# Matching a wanted band gap among crystals of space group I-4m2

There are 11 crystals of space group I-4m2 to choose from. We want one with a band gap of 0.572 eV, give or take 0.050 eV. Each candidate is calculated in turn with WC in GPAW 26.7.0. A separate method, r2SCAN, was used earlier to relax the crystal structures. Here are the candidates with their mean atomic mass, which is already known.

| candidate | mean atomic mass (u) |
|---|---|
| Al2GaSb3 | 81.5 |
| In2AgAsSe2 | 95.1 |
| Au4IN | 154.8 |
| Lu2H2C | 72.8 |
| ScGeBiTe4 | 119.6 |
| Al2GaAs3 | 58.1 |
| Si5Sn | 43.2 |
| Ga2InAsP2 | 65.2 |
| Sc2GeTe4 | 96.1 |
| Sc2H2C | 20.8 |
| Al2GaP3 | 36.1 |

Among crystals of space group I-4m2, a higher mean atomic mass mostly goes with a smaller band gap, according to earlier results. The search uses this to pick the next candidate. The search begins with Ga2InAsP2. The calculation gives 0.663 eV. Too high. Lu2H2C has a higher mean atomic mass, namely 72.8 u, so it comes next. It gives 0.563 eV. This is the crystal the search was looking for.